Calculations with r2SCAN, performed in the unnamed code, are used to determine the biaxial strain in the (0001) plane at which Ba2LaTaO6 (R-3) attains a maximum zone-centre phonon frequency without LO shift of 797 cm⁻¹, within 2 cm⁻¹. The admissible settings for a run are limited to -3, -2, -1 and 0 %.

The initial run is made at -3 % and gives 816 cm⁻¹. At the limit of the range the value obtained was higher than required. The search therefore moves inward to -2 %, for which the calculation gives 807 cm⁻¹. A linear estimate from the last two runs places the target near -0.9 %. The closest available setting is -1 %, which gives 796 cm⁻¹. As this is within the tolerance of the target value, no further runs were made. The search required three runs.